Finding the biaxial strain in the (001) plane that gives Mg3BN3 (P4/mmm) a target band gap

We determine the biaxial strain in the (001) plane at which the band gap of Mg3BN3 (P4/mmm) reaches 0.524 eV within 0.010 eV, using rVV10 calculations in VASP 6.6.1. Within this study, simulations are restricted to -3, -2, -1 and 0 %.

Starting from 0 %, the result is 0.235 eV. Here the first setting, taken from one end of the range, gave too low a result. Consequently, the search moves to -2 %, which gives 0.428 eV. The linear estimate from the last two runs is about -3.0 %. At -3 %, nearest to it, the result is 0.529 eV. The result agrees with the target of 0.524 eV within the tolerance, and the search is complete.